At what biaxial strain in the (10-10) plane does the mean nearest-neighbour distance of MgZn2O3 (P6_3mc) come to 2.012 Å (within 0.001 Å)? To find out, we ran PBE calculations in VASP 6.6.1. Only a fixed set of settings is available for runs, namely 0, +1, +2 and +3 %.

We start at 0 % and get 1.998 Å.

Running +2 % next gives 2.008 Å. The choice of side comes from the fact that stretching a crystal usually moves its atoms apart, and the value before it was too low.

The last two runs, joined by a straight line, point to about +2.8 %. So we take +3 %, the closest available setting, which gives 2.012 Å.

With that, the result is inside the tolerance and no further runs are needed.

Every run from the steps above, in order:

| strain (%) | mean nearest-neighbour distance (Å) |
|---|---|
| 0 | 1.998 |
| 2 | 2.008 |
| 3 | 2.012 |